Among 9 crystals that contain iridium, we want one whose density comes to 16.427 g/cm³, within 0.500 g/cm³. The calculations use LDA in SIESTA 5.4.2, one candidate at a time. We already have the mean atomic mass for all candidates, as listed here:

```
candidate,structure,mean atomic mass (u)
Co2PtIrSi4,Pm,77.19
Co2IrSi6,Immm,53.18
SrTiGaIr,F-43m,99.36
RhIr,R-3m,147.56
Sc3Ir2RuP3,Amm2,79.26
NiPdIr2SiGe3,Pm,99.44
VIrSi,half-Heusler,90.42
IrRu,P-3m1,146.64
Co2Ni2IrSi10,R3m,47.22
```

Earlier results for crystals that contain iridium show that those with a higher mean atomic mass mostly have a higher density. We use this to guide our choice.

1. We begin with RhIr, and the result is 18.147 g/cm³.
2. Since the result is too high, the next candidate should have a lower mean atomic mass. We take IrRu (146.64 u) and get 18.012 g/cm³.
3. That is too high, so next we try a crystal with a lower mean atomic mass: NiPdIr2SiGe3, whose mean atomic mass is 99.44 u. It gives 11.406 g/cm³.

This search ends without finding the crystal we wanted. According to the results so far and the rule we used to choose candidates, its mean atomic mass should lie between 99.44 u and 146.64 u. None of the untried candidates has a mean atomic mass in that range. Over all three runs, the closest result was the one for IrRu, at 18.012 g/cm³.